The question is which of 10 crystals that contain barium has a formation energy of −0.6578 eV/atom, within 0.1000 eV/atom. The formation energy is calculated for one candidate at a time with PBE in Quantum ESPRESSO 7.5.

Earlier calculations provide the volume per atom for all candidates. These values are collected below.

\begin{tabular}{lr}
\hline
candidate & volume per atom (Å³) \\
\hline
Ba2Mn2BiSb3 (I4mm) & 31.105 \\
Ba2SrSn4PbO12 (I4/mmm) & 14.201 \\
Ba4NbInO8 (C2/m) & 17.021 \\
BaSrTi2O6 (P4/mmm) & 12.642 \\
BaSrF4 (R-3m) & 18.648 \\
BaCaO2 (P4/mmm) & 18.537 \\
BaLiB3S6 (Cc) & 23.295 \\
BaCaTi2O6 (Imm2) & 12.726 \\
BaBrCl (P4/nmm) & 33.286 \\
Ba3VO5 (I4/mcm) & 17.954 \\
\hline
\end{tabular}

The selection relies on a trend found earlier for crystals that contain barium: a larger volume per atom mostly accompanies a higher formation energy. The search begins with BaSrTi2O6. Its formation energy is −3.1052 eV/atom. Since the value is too low, the search moves to a larger volume per atom and takes Ba2Mn2BiSb3 (31.105 Å³), which yields −0.4975 eV/atom. Being above the target, the result points to a crystal with a smaller volume per atom. For BaLiB3S6, with 23.295 Å³, the calculation gives −0.9396 eV/atom. The three runs made did not yield the wanted crystal. Its volume per atom is expected to lie between 23.295 Å³ and 31.105 Å³, an estimate based on the results so far and on the rule that directed the search. Every untried candidate lies outside this interval. The closest value obtained was −0.4975 eV/atom, for Ba2Mn2BiSb3.